For 9 films with (001) faces I look for an electron affinity of 1.46 eV, allowing 0.20 eV. The electron affinity is calculated in VASP with PBEsol, one candidate after another. For each candidate, the table gives its band gap from earlier calculations.

| candidate | crystal structure | film | band gap (eV) |
|---|---|---|---|
| GdScO3(001) | Pnma | 10.9 Å | 2.86 |
| Sr3Zn2S5(001) | – | 15 Å, Zn at the surface | 0.29 |
| LiNbO3(001) | C2/c | 9.8 Å | 2.77 |
| HfTiO4(001) | P2_1 | 15.2 Å | 2.48 |
| PtS2(001) | Pnnm | 7.4 Å | 0.35 |
| MgTaNbO6(001) | P-42_1m | 9.2 Å | 1.80 |
| CsRbCl2(001) | – | 14 Å, Rb at the surface | 4.63 |
| Cu2S(001) | P4_32_12 | 5.2 Å | 1.12 |
| SiGeO4(001) | P2_1/c | 9.3 Å | 2.60 |

The choice is guided by a trend seen earlier for films with (001) faces. Where the band gap is larger, the electron affinity is mostly smaller.

Beginning with MgTaNbO6(001), I get 5.83 eV. Since the result lies above the target, I choose a candidate with a larger band gap. It is CsRbCl2(001) (4.63 eV), and the result is 1.41 eV. This crystal fits 1.46 eV, and it ends the search after two runs.